Calculations with MACE-MPA-0 in MACE are used to determine the pressure at which BeSnTeC (I2_12_12_1) has a lattice parameter c of 11.43 Å, to within 0.02 Å. It should be kept in mind that the calculations were restricted to 0, 1.5, 3 and 4.5 GPa.

We begin at 0 GPa, where the calculation yields 11.63 Å. The current value is too high, and the physics offers a clear guide here: pressure usually shortens the lattice parameters. Following this, the search turns to 1.5 GPa, where the value is 11.44 Å. This meets the target of 11.43 Å within the tolerance, which concludes the search after two runs.